This search goes through 11 crystals of space group Pm-3m looking for a longitudinal speed of sound of 3.8 km/s within 0.2 km/s. The longitudinal speed of sound of each candidate comes from a separate MACE-MPA-0 calculation in MACE.

Here is the volume per atom for each candidate, as found in earlier calculations.

| candidate | volume per atom (Å³) |
|---|---|
| YSc3N | 19.8 |
| CaB6 | 10.1 |
| ZrHf3C4 | 12.7 |
| Ta3NbC4 | 11.2 |
| Fe3NiN | 10.5 |
| Ti3AuC | 14.3 |
| CeZr3O8 | 12.0 |
| Ca3GaO | 22.2 |
| Pb4SeS3 | 28.1 |
| Mg3SnSe4 | 22.9 |
| LaB6 | 10.4 |

In earlier results for crystals of space group Pm-3m, the longitudinal speed of sound was mostly lower where the volume per atom was larger. We use that to pick the next candidate.

We start with ZrHf3C4, which gives 7.1 km/s.

The result is above the target. Next is Mg3SnSe4, whose volume per atom is larger at 22.9 Å³, and it comes out at 4.6 km/s.

A linear estimate from the last two results points to a volume per atom of roughly 26.2 Å³. We take Pb4SeS3, at 28.1 Å³ the nearest one left, and obtain 3.3 km/s.

The search ends here without a match. Based on the results so far and the rule that guided the search, the wanted crystal should have a volume per atom between 22.9 Å³ and 28.1 Å³, but none of the untried candidates falls in that range. The closest result came from Pb4SeS3, at 3.3 km/s.